Goal: find the pressure at which the lattice parameter a of Y3Sc4InN8 (Pm) reaches 5.7364 Å, within 0.0030 Å. Calculated with MACE-MPA-0 in MACE. The available settings are 0, 1.5, 3 and 6 GPa. Nothing in between can be run.

Run 1, at 0 GPa, gives 5.7668 Å. Value too high at this point. Pressure usually shortens the lattice parameters, so we try 1.5 GPa next. The run gives 5.7504 Å.

A line through the last two points hits the target near 2.8 GPa. Closest option is 3 GPa. Got 5.7348 Å. That is within the tolerance. We stop here.